For MgZn3S4 (Pmm2), the question is which biaxial strain in the (001) plane gives a band gap of 2.120 eV, to within 0.010 eV. It is answered with PBE calculations in VASP. Runs can be performed only at 0, +1, +2 and +3 %.

The first run, at 0 %, gives 2.272 eV.

Too high at the first, end-of-range setting. That leaves settings on one side only. The next, +2 %, gives 2.125 eV. That meets the target of 2.120 eV within the tolerance, and the search stops after two runs.